### Finding a crystal with a given band gap among crystals of space group C2 that contain arsenic

Which of 9 crystals of space group C2 that contain arsenic has a band gap of 2.21 eV, within 0.10 eV? We calculate the band gap for one candidate at a time, with PBE0@PBE in GPAW 26.7.0. The geometries are those relaxed with PBE, not with the method used for the values. The mean atomic mass needs no new calculation. The table shows it for each candidate.

| candidate | mean atomic mass (u) |
|---|---|
| LiGaAs2O7 | 30.8 |
| Al3SbAs2O12 | 30.3 |
| Al6SbAs2P3 | 43.9 |
| Al3BiAs2O12 | 35.1 |
| Al2Ga4As3P2N | 52.8 |
| Au2AsPO8 | 52.3 |
| GaAlAs2 | 61.6 |
| Mg2SiSnAs4 | 61.9 |
| Al2Ga4AsP2N3 | 42.6 |

For crystals of space group C2 that contain arsenic, earlier results link the two properties: when the mean atomic mass is higher, the band gap is mostly smaller. We choose candidates with this in mind.

Candidate one is Mg2SiSnAs4. The calculation gives 2.08 eV. Below the target. Next comes GaAlAs2, with a lower mean atomic mass of 61.6 u. It gives 2.25 eV. That matches the target of 2.21 eV, and we stop here after two runs.